## Tuning the mean nearest-neighbour distance of YScAlN3 (P3m1) by biaxial strain in the (0001) plane

Which biaxial strain in the (0001) plane gives YScAlN3 (P3m1) a mean nearest-neighbour distance of 2.2259 Å within 0.0020 Å? Calculations with PW91 in GPAW 26.7.0 answer this. Calculations are available only at -3, -2, -1 and 0 %.

Starting from -2 % gives 2.2008 Å.

The value so far is too low. Since stretching a crystal usually moves its atoms apart, the next run uses 0 %, which gives 2.2264 Å. The tolerance is met, and the search concludes.